## Screening crystals that contain zinc for a given bulk modulus

This section searches 10 crystals that contain zinc for a bulk modulus of 170.41 GPa within 5.00 GPa, calculating one candidate after another with PET-OMat-S in UPET.

Values of volume per atom for the candidates, from earlier calculations:

\begin{tabular}{lr}
\hline
candidate & volume per atom (Å³) \\
\hline
Mg3ZnO4 (P-43m) & 12.29 \\
HfZnFe2O6 (R3) & 11.18 \\
Mg2ZnCdS4 (Pm) & 23.09 \\
Zn3TeS2 (I-4m2) & 23.13 \\
TaMnZn (Ama2) & 14.07 \\
Zn2InCuS4 (I-42m) & 20.94 \\
ZnO (zinc blende) & 12.40 \\
ZnCdW2O8 (P2) & 12.44 \\
MnZn (CsCl type) & 13.61 \\
Ti4ZnGaC2 (P-6m2) & 13.87 \\
\hline
\end{tabular}

For crystals that contain zinc, earlier results indicate that the bulk modulus is mostly lower where the volume per atom is larger. The search uses this as a guide. The first run, on Mg2ZnCdS4, yields 56.65 GPa. Since the value lies below the target, HfZnFe2O6 is chosen for its smaller volume per atom of 11.18 Å³. It yields 169.53 GPa. The tolerance is met, and this crystal is the one looked for. The search took two runs.